The question here concerns LiNbGeO5 (Pnma): for what share of Nb replaced by Ta is its volume per atom equal to 12.79 Å³, within 0.01 Å³? I address it with SevenNet-l3i5, as implemented in SevenNet 0.13.0. The available data are limited to the settings 0, 25, 50, 75 and 100 %.

I started the search at 75 %, where the value comes out as 12.67 Å³. As the value is too low and its dependence on the setting is not yet known, I made a second run at 25 %. It gives 12.78 Å³. That is close enough to 12.79 Å³, and the search is complete.